The task is to find, among 11 crystals of space group R3m that contain nitrogen, one with a maximum zone-centre phonon frequency without LO shift within 20.00 cm⁻¹ of 319.35 cm⁻¹. Each candidate requires a separate PET-OMAD-S calculation in UPET 0.3.1. Known mean nearest-neighbour distance of the candidates (earlier calculations):

```
candidate,mean nearest-neighbour distance (Å)
CdSnAsN,2.32
ScInN2,2.10
BaSrIN,2.87
Y2ScAlN4,2.27
ZnGeN2,1.87
ZnSnAsN,2.16
AlGa3InN5,1.95
HgSnAsN,2.33
In3B2N5,1.79
CuRh2N2Cl2,2.06
ScTiCN,2.16
```

Among crystals of space group R3m that contain nitrogen, a larger mean nearest-neighbour distance has in earlier results mostly gone with a lower maximum zone-centre phonon frequency without LO shift. The choice of candidates follows this rule.

Starting with HgSnAsN, the calculated maximum zone-centre phonon frequency without LO shift is 377.71 cm⁻¹. Since the value lies above the target, BaSrIN is chosen for its larger mean nearest-neighbour distance of 2.87 Å. It yields 325.40 cm⁻¹. The tolerance is met, and this crystal is the one looked for. The search took two runs.